Calculations with PBE in VASP 6.6.1 are carried out at several settings of share of Cd replaced by Zn in order to determine where the longitudinal speed of sound of CdO (rock salt) reaches 5.739 km/s, within 0.060 km/s. Runs can be carried out at 0, 25, 50, 75 and 100 % only.

The first run, at 25 %, gives 5.118 km/s. This is too low. Since a single run does not show in which direction to move, a second run is made at 75 %, giving 5.706 km/s. As this lies within the tolerance, the search terminates here.